Using HSE06@PBE in GPAW, we go through 8 crystals of space group R3m one at a time, looking for a minimum direct gap of 1.80 eV within 0.05 eV. The crystal structures had been relaxed beforehand, using r2SCAN+D3(BJ).

The table below gives the mean atomic mass of each candidate, which is known beforehand.

```
candidate  mean atomic mass (u)
InTe                        121
InS                          73
Ga2SeS                       63
MoSe2                        85
In2TeSe                     109
InSe                         97
MoTeSe                      101
WS2                          83
```

Earlier results give a guide for crystals of space group R3m: when the mean atomic mass is higher, the minimum direct gap is mostly smaller.

First up is WS2, with a minimum direct gap of 2.37 eV. That is too high, so next we take a crystal with a higher mean atomic mass: MoTeSe, whose mean atomic mass is 101 u. It gives 1.82 eV. That matches 1.80 eV within the tolerance, so this crystal is our answer.